# Ba2PbO4 (I4/mmm): the share of O replaced by Cl required for a given maximum gap near the Fermi level

It was to be found at which share of O replaced by Cl the maximum gap near the Fermi level of Ba2PbO4 (I4/mmm) comes to 0.525 eV, within 0.040 eV. For this, calculations were run with PBEsol+D3 in SIESTA 5.4.2. Only 0, 5, 12.5 and 25 % are available as settings for these runs.

A value of 1.213 eV was obtained from the first run, at 0 %. Since the first run already used an extreme setting and its value came out too high, the search could only continue in one direction. The next run was made at 5 %, which gave 0.939 eV. A straight line through the last two results gives about 12.6 % for the target. The nearest available setting is 12.5 %, which gave 0.538 eV. This lies within the tolerance, and the search was stopped after three runs.